Tuning the electron affinity of AlN (wurtzite) by thickness of a film with (10-10) faces

Calculations with PBE+D3(BJ) in SIESTA are used to find the thickness of a film with (10-10) faces that brings the electron affinity of AlN (wurtzite) to 3.022 eV, within 0.009 eV. The geometries come from an earlier relaxation with PBE. Calculations can be done at 5.4, 8.1, 10.8 and 13.5 Å and at no other setting.

At 8.1 Å, the first run gives 2.988 eV. The value is too low. Since a single run does not show the direction, a second one follows at 5.4 Å and gives 3.017 eV. This is within the tolerance, and the search ends.